# Finding a crystal with a given band gap among films with (010) faces that contain chlorine

Which of 12 films with (010) faces that contain chlorine has a band gap of 1.8 eV, within 0.2 eV? We answer this one candidate at a time. Each calculation uses PBEsol in GPAW 26.7.0.

Earlier calculations give the mean nearest-neighbour distance of each candidate. The table lists these values.

| candidate | crystal structure | film | mean nearest-neighbour distance (Å) |
|---|---|---|---|
| BaPCl(010) | Cc | 4.7 Å | 2.5303 |
| BaCl2(010) | Pnma | 7.0 Å | 2.9903 |
| Si3GeCl(010) | – | 13 Å, H-capped, Cl at the surface | 2.2590 |
| Sr2ICl3(010) | – | 13 Å, I at the surface | 2.9072 |
| RbK2Cl3(010) | Immm | 12.7 Å | 3.1308 |
| Rb2K3Cl5(010) | C2/m | 5.3 Å | 3.1554 |
| BaCSNCl(010) | P2_1/m | 4.6 Å | 1.9407 |
| AgBi2S3Cl(010) | P2_1/m | 4.0 Å | 2.4667 |
| TlBiCl4(010) | Cmmm | 10.1 Å | 2.7710 |
| KNa2Cl3(010) | Immm | 11.8 Å | 2.8373 |
| SiGe3Cl(010) | – | 13 Å, H-capped, Cl at the surface | 2.3084 |
| Bi4PClO4(010) | C2/m | 7.7 Å | 2.2720 |

Earlier results for films with (010) faces that contain chlorine show a pattern. Those with a larger mean nearest-neighbour distance mostly have a larger band gap. This guides the choice.

First candidate: BaCl2(010), with a band gap of 5.2 eV. Too high. The next candidate needs a smaller mean nearest-neighbour distance. We take Bi4PClO4(010), at 2.2720 Å. The result is 1.0 eV. Draw a straight line through the last two points. It meets the target near a mean nearest-neighbour distance of 2.4088 Å. AgBi2S3Cl(010) is closest, at 2.4667 Å, and yields 1.5 eV. A linear estimate asks for a mean nearest-neighbour distance of about 2.5835 Å. Of the remaining crystals, BaPCl(010) is nearest, with 2.5303 Å. This gives 1.1 eV. BaPCl(010) did not behave as expected. Its value moved away from the target. The mean nearest-neighbour distance alone does not decide the result. We continue. With the result too low, the next pick was KNa2Cl3(010), whose mean nearest-neighbour distance was larger at 2.8373 Å. It gave 5.0 eV. The result lies above the target. So we move to a smaller mean nearest-neighbour distance. TlBiCl4(010), with 2.7710 Å, gives 1.9 eV. This crystal meets the target of 1.8 eV. The search stops here.